## Finding the strain along [11-20] under uniaxial stress at which MgCdSeS (P3m1) reaches a set minimum direct gap

For MgCdSeS (P3m1), find the strain along [11-20] under uniaxial stress at which the minimum direct gap comes to 1.624 eV within 0.006 eV. Each run is a calculation with PBEsol in VASP 6.6.1. Results can be obtained for 0, +1.2, +2.4 and +3.6 %, and for no other settings.

Starting at +3.6 %, the result is 1.503 eV. Result of the first run: too low, at an extreme setting. That leaves the settings on one side only. Next: +1.2 %, which gives 1.586 eV.

Drawing a straight line through the last two results puts the target at about +0.1 %, so 0 % is run next and gives 1.625 eV. That result is close enough to the target of 1.624 eV, and the search stops after three runs.